We want to find the pressure at which Ta3Nb2Ru3 (R-3m) has a lattice parameter c of 12.750 Å, give or take 0.006 Å. To get there we run PET-OMat-S calculations in UPET. The settings we can run are 0, 3, 6 and 12 GPa, and those are the only ones available to us.

First we try 0 GPa. The result is 12.820 Å.

The value so far is too high. We know that pressure usually shortens the lattice parameters, so the next setting should be on the side this points to. That is 3 GPa, and it gives 12.784 Å.

From the last two runs, a linear estimate says about 5.8 GPa. We go to 6 GPa, as close as we can get, and the result is 12.750 Å.

That is within the tolerance of the target, so the search ends here.